**Volume per atom of Rb2S (antifluorite) as a function of biaxial strain in the (110) plane**

Task: find the biaxial strain in the (110) plane at which Rb2S (antifluorite) has a volume per atom of 37.267 Å³, give or take 0.080 Å³. Each run uses PBEsol in SIESTA 5.4.2. Bear in mind that the runs are limited to -1.2, 0, +1.2 and +2.4 %.

We start at +2.4 %. The result is 37.456 Å³. So far the value is too high. Since stretching a crystal usually gives it more volume, the search moves to +1.2 %. The result is 37.040 Å³. Settings +1.2 % and +2.4 % sit next to each other. Their results lie either side of 37.267 Å³. Neither falls within the tolerance. The best available is +2.4 %, at 37.456 Å³. Drawing a line between the two results gives about +1.9 %.